We vary the pressure for V (bcc). The goal is a lattice parameter a of 2.9214 Å, within 0.0030 Å. The calculations use LDA in SIESTA 5.4.2. The calculations can be done only at 0, 3, 6 and 12 GPa.

The first setting tried is 12 GPa. It yields 2.8847 Å. So far the result is too low. Since pressure usually shortens the lattice parameters, we move to 6 GPa. The result is 2.9090 Å. Draw a straight line through the last two results. It meets the target near 2.9 GPa. The closest setting we can use is 3 GPa, which gives 2.9212 Å. The run at 3 GPa gives 2.9212 Å. That is close enough to 2.9214 Å. We needed three runs in total.